Calculations with MACE-MPA-0, performed in MACE, are used to locate the biaxial strain in the (001) plane at which LaFe2P2 (I4/mmm) has a mean nearest-neighbour distance of 2.3764 Å, within 0.0010 Å. Within this study, a crystal can be computed at -1.6, -0.8, 0, +0.8 and +1.6 % only.

Starting at +1.6 % gives a value of 2.3970 Å. It is well established that stretching a crystal usually moves its atoms apart. As the current result was too high, the setting 0 % was the sensible next choice, and it returned 2.3847 Å. A straight line through the previous two results meets the target at approximately -1.08 %. Running at the nearest available setting, -0.8 %, gives 2.3801 Å. A straight line through the last two runs reaches the target at about -1.44 %. The nearest available setting is -1.6 %, which gives 2.3767 Å. That is close enough to the target of 2.3764 Å, so the search stops after four runs.